At which pressure does the change in volume per atom of K2GeSnCl6 (P4/mmm) come to −5.482 %, to within 0.500 %? This is answered here by PBEsol calculations using SIESTA 5.4.2. No settings other than 2, 4, 6 and 8 GPa are available for runs.

A first calculation is made at 4 GPa, with the result −9.769 %. This is too low. Since one run does not show which direction to take, a second run is made at 2 GPa, giving −5.506 %. With this result inside the tolerance, the search is complete after two runs.